There are 9 candidates, all crystals of three elements. The goal is a density of 7.17 g/cm³, with a tolerance of 0.20 g/cm³. Calculations use PBEsol in the unnamed code, one crystal at a time. The table below gives the known mean atomic mass of each candidate.

| candidate | structure | mean atomic mass (u) |
|---|---|---|
| AlFe2B2 | Cmmm | 32.1 |
| TiNi2B | Heusler | 44.0 |
| Ti2Ga6C | Fm-3m | 58.5 |
| Ga3AlAs4 | Amm2 | 67.0 |
| Zr2W2C3 | R3m | 83.7 |
| CoAg2Sn | Pm | 98.3 |
| In4CuAg | I422 | 105.1 |
| CaCuS2 | P4/mmm | 41.9 |
| Ag3SbO4 | R3c | 63.7 |

Among crystals of three elements, a higher mean atomic mass mostly goes with a higher density. Earlier results show this. The choice of candidate follows it.

The search starts with AlFe2B2. The result is 6.00 g/cm³. The value lies below the target. A candidate with a higher mean atomic mass is needed. TiNi2B, at 44.0 u, gives 7.12 g/cm³. This is the crystal that was looked for. The search took two runs.